Among 10 films with (11-20) faces, one is sought whose ionisation energy equals 5.16 eV to within 0.10 eV. Candidates are calculated in turn with PBE, using CP2K.

Listed below is the band gap of each candidate, as found in earlier calculations.

\begin{tabular}{lrrr}
\hline
candidate & crystal structure & film & band gap (eV) \\
\hline
MnZnSO(11-20) & P3m1 & 3.6 Å & 0.691 \\
SrSb2O6(11-20) & P-31m & 8.1 Å & 1.750 \\
SiGe2Sn(11-20) & R3m & 4.1 Å, H-capped & 1.855 \\
Ca2HN(11-20) & P-3m1 & 3.5 Å & 0.576 \\
ZnSiN2(11-20) & P3m1 & 6.2 Å & 1.405 \\
LaTiTaO6(11-20) & P312 & 10.5 Å & 2.852 \\
Al4Bi2SbP(11-20) & P3m1 & 4.3 Å & 1.582 \\
GaInSbP(11-20) & R3m & 6.4 Å & 0.231 \\
KTiS2(11-20) & R-3m & 3.7 Å & 0.415 \\
MgZnO2(11-20) & P3m1 & 6.6 Å & 2.217 \\
\hline
\end{tabular}

For films with (11-20) faces, previous results indicate that the ionisation energy is mostly higher where the band gap is larger. The choice of the next candidate is based on this trend.

MgZnO2(11-20) is calculated first and gives 5.81 eV. The value lies above the target. The search therefore turns to SiGe2Sn(11-20), whose band gap of 1.855 eV is smaller, and obtains 5.07 eV. This crystal therefore meets the requirement, and the search ends.